We want to find the share of O replaced by S at which Zn5CdO6 (P3m1) has a formation energy of -1.1269 eV/atom, to within 0.0400 eV/atom, using LDA in the unnamed plane-wave code. Because runs can only be done at 0, 33.3, 50, 83.3 and 100 %, the question has to be settled at one of these settings.

Starting from 83.3 %, the result is -0.8957 eV/atom.

The value is too high, and one run cannot show which direction helps, so we add a run at 33.3 %, giving -1.2168 eV/atom.

A straight line through the last two runs reaches the target at about 47 %. The nearest available setting is 50 %, and it gives -1.1049 eV/atom.

That is close enough to the target of -1.1269 eV/atom, and no further runs are needed.